What pressure gives Hg2PbP2 (P-4m2) a density of 9.45 g/cm³, within 0.04 g/cm³? PBE calculations in VASP 6.6.1 provide the answer. The choice is limited to 0, 1.5, 3 and 6 GPa, since runs are possible only there.

The search starts at 0 GPa, which gives 9.19 g/cm³.
1.5 GPa comes next and gives 9.44 g/cm³. It was chosen because the value so far is too low and pressure raises the density.
This is within the tolerance, so the search ends after two runs.